At which share of Ga replaced by Al does the band gap of GaP (wurtzite) reach 1.335 eV, within 0.020 eV? This is answered by calculations with PBE in VASP. Calculations are available only at the following settings: 0, 16.7, 66.7, 83.3 and 100 %.

A first calculation at 66.7 % returns 1.687 eV.

A second run at 100 % is needed, as the value is too high and one point alone cannot show which way to go. It yields 1.960 eV.

A linear estimate from the last two points puts the target near 24 %, so the run is made at 16.7 %, the closest setting available, and gives 1.400 eV.

From the last two results a linear estimate of 7 % follows. The nearest available setting to this is 0 %, which gives 1.284 eV.

No available setting meets the target. The neighbouring settings 0 % and 16.7 % give results on either side of 1.335 eV, yet both fall outside the tolerance. Of the two, 0 % comes closest at 1.284 eV, and linear interpolation places the target at about 7 %.